## KLaSn2O6 (Amm2): determination of the biaxial strain in the (010) plane required for a specified volume per atom

At what biaxial strain in the (010) plane does KLaSn2O6 (Amm2) have a volume per atom of 14.072 Å³, within 0.040 Å³? This is determined by calculation, using PBE in VASP. Runs are limited to -2, -1, 0, +1 and +2 %, and no intermediate settings are available.

The initial run was made at 0 % and gave 13.881 Å³.

Because stretching a crystal usually gives it more volume, a value that is too low points towards +2 %. That setting is run next and yields 14.265 Å³.

A straight line through the last two runs reaches the target at about +1.0 %. The nearest available setting is +1 %, which gives 14.073 Å³.

The value falls within tolerance, which concludes the search after three runs.

The runs described above are listed below in the order in which they were carried out.

```
strain (%),volume per atom (Å³)
0,13.881
2,14.265
1,14.073
```